### Finding the pressure that gives ScN (rock salt) the wanted density

To find the pressure that brings the density of ScN (rock salt) to 4.47 g/cm³, within a tolerance of 0.01 g/cm³, a sequence of PBEsol calculations was run with the unnamed plane-wave code. Only the settings 0, 2, 4 and 6 GPa are accessible to the calculations, which restricts the comparison to these points.

A calculation at 0 GPa provides the starting value of 4.40 g/cm³. The result so far was too low, and since pressure raises the density, the next run used 4 GPa, which gave 4.48 g/cm³. The result is therefore close enough to the target, and the search concluded after two runs.